### Which of the films with (110) faces has the wanted ionisation energy

This search looks among 12 films with (110) faces for one with an ionisation energy of 7.06 eV, within 0.09 eV. Candidates are calculated one by one with MS2 in VASP. Before these calculations, the structures had been relaxed with r2SCAN. The band gap of every candidate is known from earlier calculations. We list them below.

| candidate | crystal structure | film | band gap (eV) |
|---|---|---|---|
| Ta2O5(110) | C2/c | 9.1 Å | 3.21 |
| YAsO4(110) | I4_1/amd | 5.0 Å | 4.03 |
| CdSe(110) | zinc blende | 11.0 Å | 1.53 |
| InSb(110) | zinc blende | 6.9 Å | 0.24 |
| InAgSe2(110) | I-42d | 13.1 Å | 1.05 |
| NbBiO4(110) | Cmc2_1 | 3.8 Å | 3.22 |
| HfSnS4(110) | Imma | 10.4 Å | 1.43 |
| SnS2(110) | I-42d | 7.8 Å | 2.06 |
| Na2Se(110) | antifluorite | 14.5 Å | 2.46 |
| Pb2SeS(110) | P4/mmm | 6.0 Å | 1.68 |
| MgO(110) | zinc blende | 6.5 Å | 3.11 |
| InN(110) | zinc blende | 10.6 Å | 0.45 |

For films with (110) faces, earlier results link the band gap and the ionisation energy. A larger band gap mostly means a higher ionisation energy. The choice of candidates follows this rule.

The first candidate is Pb2SeS(110). Its ionisation energy comes out at 4.53 eV. Too low. A crystal with a larger band gap is next. YAsO4(110) has 4.03 eV and gives 7.74 eV. The last two results, on a straight line, put the target near 3.53 eV in band gap. The nearest remaining candidate, NbBiO4(110) (3.22 eV), gives 7.08 eV. NbBiO4(110) meets the target with 7.08 eV. This took three runs.